Which pressure gives Ta3AlCo8 (R3m) a density of states near the Fermi level of 1.27 states/eV per atom? We accept any result within 0.01 states/eV per atom. To find out, we run PW91 calculations in VASP. Keep in mind how the structures were prepared. They were relaxed earlier with PBE. Keep in mind that only a few settings are available. They are 0, 5, 10 and 15 GPa.

First we try 0 GPa. We obtain 1.35 states/eV per atom. The first run sat at one end of the range of settings, and its result came out too high. That leaves settings on one side only. The next run, at 5 GPa, gives 1.33 states/eV per atom.

The last step went the right way. It did not go far enough. So we continue to 10 GPa, which gives 1.30 states/eV per atom. A linear estimate from the last two runs points to about 15.0 GPa. We cannot use that exact value. The closest setting is 15 GPa, and it gives 1.27 states/eV per atom. The result is close enough to the target of 1.27 states/eV per atom. We can stop the search now.